Using PBEsol in VASP, runs at several settings of the biaxial strain in the (010) plane are made until the minimum direct gap of WMoO6 (Pmm2) lies within 0.01 eV of 0.48 eV. Calculations are available only at -2, -1, 0, +1 and +2 %.

The search begins at 0 %, with a result of 0.57 eV. This is too high, and one run does not show in which direction to go, so a second run is made at -2 %. It gives 0.48 eV. With this result inside the tolerance, the search is complete after two runs.